Goal: find the strain along [100] under uniaxial stress at which the volume per atom of MgTiCo6C2 (P4/mmm) equals 10.296 Å³ to within 0.010 Å³. Method: r2SCAN calculations in the unnamed code. For this question, the set of allowed settings is fixed: -2, -1, 0, +1 and +2 %.

Starting at 0 %, the calculation gives 10.354 Å³. At this point the result is too high. It is known that stretching a crystal usually gives it more volume. Applying this, the next setting is -1 %, and the run gives 10.303 Å³. The result meets the target of 10.296 Å³ within the tolerance. The search stops here.